For Bi3AsO7 (P-1), we look for the biaxial strain in the (001) plane that gives an effective electron mass of 0.890 mₑ (within 0.004 mₑ). Calculations with LDA in SIESTA 5.4.2 will tell us. Before these calculations, each structure was relaxed with PBE. Runs are possible at -1, -0.5, 0, +0.5 and +1 %, and at no other setting.

The first run is at 0 %. It gives 0.908 mₑ.

The result lies above the target. One run gives no direction, so we test -0.5 %. That gives 0.933 mₑ.

From a straight line through the last two results, we expect the target near +0.36 %. The nearest setting on offer is +0.5 %. There we get 0.888 mₑ.

The result lies within the tolerance. The search is over after three runs.